Runs with r2SCAN in VASP 6.6.1 determine the strain along a shortest lattice vector under uniaxial stress at which Sn2SeS3 (single layer) has a band gap of 1.378 eV, within 0.005 eV. Runs are possible at 0, +1.5, +3 and +6 % only.

A first run at 0 % returns 1.283 eV. The first result, from a setting at the end of the range, lies below the target. The remaining settings all lie on one side, and the search picks +1.5 % from them. This run returns 1.357 eV.

The direction is right, the step too small. The next run, at +6 %, gives 1.375 eV. With this result inside the tolerance, the search concludes after three runs.